Controlling the formation energy of NaO (P-62m) with the share of O replaced by S: a worked exercise

Problem: at which share of O replaced by S does the formation energy of NaO (P-62m) reach -1.08 eV/atom, within 0.01 eV/atom? We answer this with calculations using PBEsol in Quantum ESPRESSO. The calculations are limited to the settings 0, 16.7, 66.7, 83.3 and 100 %.

We begin at 83.3 %. The result is -0.90 eV/atom. That is too high. A single point does not show the trend. A run at 16.7 % gives -1.04 eV/atom.

The value moved toward the target without reaching it. So we go further, to 0 %. The result is -1.08 eV/atom. That is close enough to -1.08 eV/atom. No further run is needed.